The question considered here is at which biaxial strain in the (010) plane the density of Zr2TiN3 (P2_1/m) reaches 6.67 g/cm³, to within 0.02 g/cm³. It is answered by calculations with PBEsol in VASP 6.6.1. Calculations can be performed only at the following settings: -2, -1, 0, +1 and +2 %.

At 0 %, the starting point, the result is 6.84 g/cm³.
The value obtained so far is too high. Since stretching a crystal usually lowers its density, the next run is made at +1 %, which gives 6.75 g/cm³.
Drawing a straight line through the two most recent results, one expects the target at roughly +1.9 %. At +2 %, the nearest setting to this, the value is 6.67 g/cm³.
It agrees with the target of 6.67 g/cm³ within the tolerance, which concludes the search.